## Searching crystals that contain gallium for the desired minimum optical phonon frequency

Which of 11 crystals that contain gallium has a minimum optical phonon frequency of 95 cm⁻¹, within 2 cm⁻¹? The candidates were calculated one at a time with r2SCAN in the unnamed code to answer this. The table below lists the volume per atom of each candidate, as known from earlier calculations.

```
candidate           volume per atom (Å³)
LiGa3 (Cu3Au type)                16.008
Ga5SbAs4 (Imm2)                   23.889
Ga3AlAs4 (Amm2)                   22.786
Ga2In5As7 (R3m)                   26.868
LuGa3 (Cu3Au type)                18.064
ZnGa (P4/mmm)                     16.521
Ga2TeSeS (Cc)                     27.572
AlGa2In2As5 (R3m)                 25.024
GaIn3As4 (Pmm2)                   26.962
GaMoO4 (Cmmm)                     10.422
Al2Ga3Sb5 (Imm2)                  29.096
```

The choice of candidates was guided by a trend seen earlier for crystals that contain gallium: where the volume per atom is larger, the minimum optical phonon frequency is mostly lower.

The first calculation, for Ga2In5As7, gives a minimum optical phonon frequency of 27 cm⁻¹. To raise the value, the search moves to a smaller volume per atom and takes GaMoO4 (10.422 Å³), which gives 114 cm⁻¹. A linear estimate based on the last two results suggests a volume per atom of about 14.014 Å³. The nearest remaining candidate is LiGa3, at 16.008 Å³, with a result of 94 cm⁻¹. That matches 95 cm⁻¹ within the tolerance, so this crystal is the one being looked for.